**Finding the strain along [001] under uniaxial stress that gives ScAlInN3 (Imm2) a chosen mean nearest-neighbour distance**

Using PBEsol in VASP 6.6.1, I searched for the strain along [001] under uniaxial stress at which ScAlInN3 (Imm2) has a mean nearest-neighbour distance of 2.1190 Å, with a tolerance of 0.0007 Å. It should be said that runs could only be carried out at -1.5, -1, -0.5 and 0 %, and no intermediate settings were considered.

A first run was made at 0 %, and the result is 2.1249 Å. It is known that stretching a crystal usually moves its atoms apart. As the result up to this point was too high, this pointed towards -0.5 %, which gave 2.1213 Å. A linear estimate from the last two runs puts the target at roughly -0.82 %, so the next run was at -1 %, the closest setting available. It gives 2.1177 Å. No setting gave a result within the tolerance. The target of 2.1190 Å lies between the results for -1 % and -0.5 %, which are neighbouring settings, but neither is close enough. The nearer of the two is -1 %, with 2.1177 Å, and a straight line between the two results reaches the target at about -0.82 %.